Task: find the pressure at which the lattice parameter a of CsRbPtCl6 (F-43m) reaches 9.6910 Å, within 0.0400 Å. Calculations with PBEsol in VASP answer this. Only the following settings are available for runs: 0, 2, 4 and 8 GPa.

Starting at 4 GPa gives 9.4790 Å. The value is too low. Since pressure usually shortens the lattice parameters, the next run uses 0 GPa, which gives 10.0496 Å. The last two runs, joined by a straight line, meet the target at roughly 2.5 GPa. The next run is at 2 GPa: 9.6880 Å. That meets the target within the tolerance. The search stops here after three runs.